The task is to find the biaxial strain in the (0001) plane at which W2MoN3 (P-6m2) has a strain normal to the plane of −0.7 %. A deviation of 0.1 % is allowed. Each run is a calculation with PBEsol, done in the unnamed plane-wave code. Only the following settings can be computed: -2, -1, +1 and +2 %.

Start with −1 %. The calculation returns 0.7 %. We have a value that is too high. It is known that a crystal that is stretched in a plane usually gets thinner across it. This points to +1 % as the next setting. That run gives −0.7 %. This value is close enough to the target of −0.7 %. The search stops here.